### Finding a target elastic constant C13 among crystals that contain silicon

Sought here is a crystal among 10 crystals that contain silicon with an elastic constant C13 of 66 GPa, within 3 GPa. Values come from PET-OMAD-S+D3(BJ) in UPET 0.3.1, one candidate at a time. Listed below is the formation energy for each candidate, taken from earlier calculations.

\begin{tabular}{lr}
\hline
candidate & formation energy (eV/atom) \\
\hline
Si5GeC6 (P3m1) & -0.20 \\
ZnSiN2 (R-3m) & -0.64 \\
Si5PbC6 (P31m) & 0.05 \\
Si7SnC8 (R3m) & -0.11 \\
Ti3Si3N8 (P-6) & -1.29 \\
SiSnC2 (P3m1) & 0.36 \\
Si2SnC3 (P3m1) & 0.18 \\
Si4SnC5 (P3m1) & 0.00 \\
Zr2SiN4 (I-42d) & -1.51 \\
Mg2SiSnN4 (I-4) & -0.94 \\
\hline
\end{tabular}

Guiding the choice is a trend from earlier results for crystals that contain silicon: those with a higher formation energy mostly have a lower elastic constant C13. Starting with Ti3Si3N8 gives 118 GPa. Too high. Turning to a higher formation energy, the next candidate is Si5GeC6 (-0.20 eV/atom), which gives 63 GPa. The search ends here, after two runs: this crystal meets the target, 66 GPa.